Step by step: choosing the pressure for a wanted lattice parameter c in Si3Ge4Sn2C (P3m1)

Using PBE in GPAW, we will search for the pressure at which the lattice parameter c of Si3Ge4Sn2C (P3m1) comes to 16.1986 Å, allowing a deviation of 0.0200 Å. You cannot pick any value you like here. Runs are possible at 0, 2, 4 and 8 GPa, and at no other settings.

The first calculation, at 0 GPa, gives 16.5799 Å. So far the value is too high. Since pressure usually shortens the lattice parameters, the next setting should lie on the side this points to, so we try 2 GPa. It gives 16.4695 Å. Using a straight line through the two latest results, the estimate is about 6.9 GPa. The closest setting we can use is 8 GPa, and it yields 16.2049 Å. Since this lies within the tolerance, no further runs are needed.